**Looking through crystals that contain caesium for a suitable band gap**

Using GPAW with PBE0@PBE, the band gap is calculated for one candidate at a time, to find which of 9 crystals that contain caesium has a value of 3.876 eV, within 0.100 eV. The crystal structures used here had been relaxed beforehand with a different method, PBEsol.

Before the search starts, the mean atomic mass of each candidate is known. The values are given below.

\begin{tabular}{lrr}
\hline
candidate & structure & mean atomic mass (u) \\
\hline
Cs2PNO6 & Pm & 40.68 \\
Cs2BrCl & P4/mmm & 95.29 \\
Cs3NaF4 & Pm-3m & 62.21 \\
Cs2SnBr6 & Fm-3m & 95.99 \\
CsPbBr3 & Pnma & 115.96 \\
CsCl & CsCl type & 84.18 \\
Cs3LuBr3Cl3 & R3m & 91.98 \\
CsNaI2O8 & R-3m & 44.81 \\
Cs2LuAgI6 & Fm-3m & 131.01 \\
\hline
\end{tabular}

Among crystals that contain caesium, the band gap has mostly been found to decrease as the mean atomic mass becomes higher in earlier results, so this helped decide which candidate to try next.

The search starts with Cs3NaF4, which gives 7.148 eV.

This is too high, so the next candidate has a higher mean atomic mass: CsPbBr3, with 115.96 u. It gives 4.376 eV.

A linear estimate points to a mean atomic mass of about 125.66 u. Among the remaining crystals, Cs2LuAgI6 is closest (131.01 u). For it, 3.943 eV is found.

With this value inside the tolerance, this crystal is the one that was looked for.